This entry determines the pressure at which TaWTe2Se2 (P3m1) attains a density of 10.29 g/cm³, within a tolerance of 0.06 g/cm³. The calculations use rev-vdW-DF2 and were run in VASP. Calculations can be performed only at the following settings: 0, 2, 4 and 8 GPa.

The search begins at 0 GPa, where the value obtained is 9.09 g/cm³.

The value obtained so far is too low. Since pressure raises the density, the next run is made at 4 GPa, which gives 9.80 g/cm³.

A straight line through the last two runs reaches the target at about 6.8 GPa. The nearest available setting is 8 GPa, which gives 10.29 g/cm³.

The deviation from the target is within the tolerance, and the search ends here.